### Finding the strain along [11-20] under uniaxial stress at which MnS (NiAs type) reaches a given mean nearest-neighbour distance

We seek the strain along [11-20] under uniaxial stress at which MnS (NiAs type) has a mean nearest-neighbour distance of 2.5219 Å. A deviation of 0.0010 Å is accepted. The mean nearest-neighbour distance is calculated with PBE, using SIESTA 5.4.2. Only the settings -2.4, -1.6, -0.8 and 0 % can be computed. Values between them are not available.

The search starts at -0.8 %, which gives 2.5356 Å. So far the result is too high. It is known that stretching a crystal usually moves its atoms apart. The search therefore moves to -2.4 %. The value there is 2.5215 Å. That value falls within the tolerance, and the search stops here.